Strain normal to the plane of MgZn3Se3S (Pm) as a function of biaxial strain in the (001) plane

To locate the biaxial strain in the (001) plane that brings the strain normal to the plane of MgZn3Se3S (Pm) to 2.45 % (tolerance 0.20 %), we carried out a series of r2SCAN calculations with VASP 6.6.1. Calculations are available only at the following settings: -2, -1, +1 and +2 %.

The search started at −1 % with a result of 1.20 %.

Because a crystal that is stretched in a plane usually gets thinner across it, a value that is too low indicates on which side the target lies. The next run was therefore made at −2 % and yielded 2.36 %. With the target of 2.45 % reproduced within the tolerance, the search is complete.